# Locating a desired effective electron mass among crystals that contain titanium

To find which of 16 crystals that contain titanium has an effective electron mass of 1.01 mₑ within 0.07 mₑ, I calculated the candidates one by one using SIESTA at the LDA level. All structures had first been relaxed using PBEsol. The minimum direct gap of each candidate is known from earlier calculations and is listed in the following table.

```
candidate,minimum direct gap (eV)
Ba2HfTiO6 (Pmm2),2.65
SrTiAl2O6 (P4/mmm),0.88
HfTi2O6 (P-3m1),1.69
TiSO (P2_13),1.59
Ti2Pt2SiGe (R3m),1.19
Sr2HfTiO6 (Amm2),2.94
ZrTiO4 (I4_1/a),3.23
TiCO4 (P6_3mc),3.51
Ba2TiSnO6 (Pmm2),2.35
Ti2GeSnO8 (Cmm2),1.40
ZrTiO4 (Cm),2.90
Ti3GeO8 (P312),3.49
TiMn2SnO6 (R3),0.67
Ba3HfTi2O9 (P4/mmm),1.89
ZrTiPb2O6 (I4mm),2.54
HfTiMn2O6 (R3),1.31
```

In earlier results for crystals that contain titanium, those with a larger minimum direct gap mostly had a larger effective electron mass. I relied on this when choosing the next candidate. A first calculation for Sr2HfTiO6 gave 2.01 mₑ. This is too high, so I turned to a crystal with a smaller minimum direct gap: TiSO, whose minimum direct gap is 1.59 eV. It gave 1.04 mₑ. That places the crystal within the tolerance, and the search among the candidates ended there.